The task is to find, among 12 crystals of space group R3m, one with an effective hole mass of 0.7 mₑ within 0.1 mₑ. Candidates are calculated one by one with PBEsol in Quantum ESPRESSO. The table gives the minimum direct gap of the candidates, known from earlier calculations.

```json
[
  {"candidate": "ScAl2InN4", "minimum direct gap (eV)": 2.38},
  {"candidate": "Zn3Cd2Te5", "minimum direct gap (eV)": 0.77},
  {"candidate": "Al3GaAs2P2", "minimum direct gap (eV)": 1.58},
  {"candidate": "Al4InP5", "minimum direct gap (eV)": 1.96},
  {"candidate": "Mg5Te4S", "minimum direct gap (eV)": 1.80},
  {"candidate": "Mg5Te4Se", "minimum direct gap (eV)": 1.93},
  {"candidate": "Cu3TeS3Cl", "minimum direct gap (eV)": 0.78},
  {"candidate": "HgPb3Se4", "minimum direct gap (eV)": 0.61},
  {"candidate": "GePbTeSe", "minimum direct gap (eV)": 0.38},
  {"candidate": "MgZn3SeS3", "minimum direct gap (eV)": 1.58},
  {"candidate": "BaPH", "minimum direct gap (eV)": 1.02},
  {"candidate": "YAsO3", "minimum direct gap (eV)": 4.44}
]
```

Among crystals of space group R3m, a larger minimum direct gap has mostly gone with a larger effective hole mass in earlier results, and the search uses this as a guide. The search starts with BaPH, which gives 0.3 mₑ. The value is too low. With a larger minimum direct gap of 1.93 eV, Mg5Te4Se is next and gives 0.5 mₑ. A straight line through the two latest results gives about 2.84 eV for the minimum direct gap. The nearest candidate left, ScAl2InN4 at 2.38 eV, gives 0.7 mₑ. This is the crystal that was looked for, and the search stops here.